We have 16 crystals that contain germanium. We want one whose density is 7.16 g/cm³, give or take 0.50 g/cm³. Candidates are calculated one by one with PET-OMat-S in UPET 0.3.1.

For each candidate we already have the mean atomic mass:

```
candidate	structure	mean atomic mass (u)
Si8Ge5C3	Cm	39
Y2GeSnO7	Cm	44
Ge3Sn2Se5	C2/m	85
NaGe2	CdI2 type	56
Mg3Ge	P6_3/m	36
Si3Ge3C2	P3m1	41
MnGa2GeO6	P-6m2	36
ScGe	Cmcm	59
Zr2SiGe	Pmmm	71
Ni4PtGe3	Pm	81
Ga4Co6Ge3Sn	C2	69
Ir6GeAs	R-3m	163
Pt2Ge	P-62m	154
Si2Ge3C3	R3m	39
Zn2AuPtGe2	R3m	111
Si2Ge3Sn2C	Cm	65
```

Among crystals that contain germanium, a higher mean atomic mass mostly goes with a higher density. We use this to choose the next candidate. Start with Mg3Ge. The calculated density is 2.87 g/cm³. Too low. The next candidate should have a higher mean atomic mass. We take Zr2SiGe (71 u), which gives 6.26 g/cm³. A straight line through the last two results puts the target at a mean atomic mass of about 80 u. Of the candidates left, Ni4PtGe3 comes nearest, at 81 u, and it gave 10.12 g/cm³. No match, then. The mean atomic mass of the wanted crystal ought to lie between 71 u and 81 u. That follows from the results and from the rule that guided the search. Yet none of the remaining candidates has a mean atomic mass in that range. The best result was for Zr2SiGe: 6.26 g/cm³.